# A target lattice thermal conductivity at 300 K among crystals that contain oxygen

Among 12 crystals that contain oxygen, the aim is to find a crystal with a lattice thermal conductivity at 300 K of 28.7 W/(m K), within 0.8 W/(m K). Each candidate is calculated in turn, using r2SCAN in the unnamed plane-wave code. For each candidate, the Debye temperature is known from previous calculations. The values are as follows.

```
candidate  structure  elastic Debye temperature (K)
MgIn2O4       spinel                            473
Zr2N2O        I4/mmm                            399
Ta2O5           Pmmn                            406
Mg2ZnCdO4       P3m1                            401
SiO2          P3_221                            569
LaTaO4          P2/c                            398
CaWO4         I4_1/a                            354
GeSn3O8         C2/m                            587
GeO2            Pbcn                            767
Mg2SnO4         Imma                            583
Ga2O3           R-3c                            627
ZnCdO2          P3m1                            279
```

Earlier results for crystals that contain oxygen indicate that a higher Debye temperature mostly goes with a higher lattice thermal conductivity at 300 K, and the workflow uses this to choose among the candidates. For Zr2N2O, the first crystal calculated, the lattice thermal conductivity at 300 K is 24.9 W/(m K). The result falls short of the target, so the search moves to MgIn2O4, whose Debye temperature of 473 K is higher. It gives 25.1 W/(m K). Since the result lies below the target, a crystal with a higher Debye temperature is taken next: SiO2, at 569 K, which gives 7.1 W/(m K). The result for SiO2 moved away from the target, against the rule of thumb, which shows that Debye temperature is not all that matters. The search continues. With the last result too low, GeO2 is chosen next for its higher Debye temperature of 767 K. Its calculation gives 28.6 W/(m K). Since the result lies within the tolerance around the target of 28.7 W/(m K), this crystal is the one sought, and the search is complete.